**Which of the sheets that contain sulfur has the wanted interlayer binding energy**

The question was which of these 11 sheets that contain sulfur has an interlayer binding energy of 0.1888 J/m², give or take 0.0100 J/m². I ran the candidates one by one with PBE+D3(BJ) in VASP 6.6.1.

The table lists the layer spacing of every candidate. These values come from earlier calculations.

| candidate | form | layer spacing (Å) |
|---|---|---|
| In2SeS | turned 180°, Se over In | 8.25 |
| HfS2 | parallel, S over Hf | 5.93 |
| GaS | turned 180°, S over S | 8.30 |
| Al2SeS | parallel, Se over Al | 8.02 |
| MoTeS | turned 180°, S over a hollow | 6.51 |
| BiSbS3 | turned 180°, S over S | 10.07 |
| WS2 | parallel, S over W | 6.07 |
| ScInTe2S | turned 180°, S over a deeper Te | 9.36 |
| MoSeS | parallel, S over Se | 6.82 |
| Bi2S3 | parallel, S over Bi | 9.39 |
| WTeS | turned 180°, S over W | 6.48 |

The choice follows a trend seen for sheets that contain sulfur: where the layer spacing is larger, the interlayer binding energy is mostly lower. The first run was for MoSeS. It gave an interlayer binding energy of 0.3454 J/m². Too high. Next was In2SeS, with a larger layer spacing of 8.25 Å. The result was 0.2849 J/m². The value was too high, so the next candidate needed a larger layer spacing. ScInTe2S has 9.36 Å. Its result was 0.3819 J/m². ScInTe2S went the wrong way, despite the rule of thumb. Layer spacing clearly isn't the whole story. The search continued. To bring the value down, the next choice has a larger layer spacing: BiSbS3, with 10.07 Å, giving 0.1977 J/m². That matches 0.1888 J/m² within the tolerance. This is the one. It took four runs.